The pressure of HfN (rock salt) should come to 3.4 GPa, within 1.0 GPa. Runs with RPBE in VASP search for the volume per atom that gives it. Runs are possible only at 11.482, 11.487, 11.528, 11.726, 11.965, 12.304 and 12.444 Å³.

The first run, at 12.304 Å³, gives -8.8 GPa.
The value so far is too low. Since a smaller volume means a higher pressure, the next run uses 11.965 Å³, which gives -2.3 GPa.
The linear estimate from the last two runs is about 11.668 Å³, so the next run is at 11.726 Å³, the nearest setting: 2.9 GPa.
That is close enough to the target of 3.4 GPa, and the search stops after three runs.